Looking for the right shear modulus among crystals of three elements

Among 11 crystals of three elements, the aim is one with a shear modulus of 108 GPa, give or take 3 GPa. The shear modulus is calculated with PW91 in SIESTA 5.4.2 for one candidate after another.

As a starting point, here is the mean nearest-neighbour distance of each candidate from earlier calculations.

```
candidate,mean nearest-neighbour distance (Å)
LuAlIn2 (P4/mmm),3.16
CaGa2Se4 (I-4),2.53
Al4As3P (Cm),2.44
AlInO3 (R-3c),1.97
Li2InNi (F-43m),2.69
ZnCd2Se3 (I-4m2),2.60
ZrGeO4 (Cmmm),1.98
MgGeN2 (P3m1),1.91
InH2F (P4/mmm),1.97
GaAlN2 (P3m1),1.93
TlBiTe2 (R-3m),3.26
```

Previous results offer a hint for crystals of three elements: where the mean nearest-neighbour distance is larger, the shear modulus is mostly lower. The first candidate is LuAlIn2, and its shear modulus comes out as 30 GPa. To bring the value up, a crystal with a smaller mean nearest-neighbour distance is chosen: ZrGeO4, at 1.98 Å. It gives 98 GPa. Since the value is below the target, GaAlN2 follows, its mean nearest-neighbour distance of 1.93 Å being smaller. It returns 109 GPa. That matches the target of 108 GPa, so this crystal is the one sought.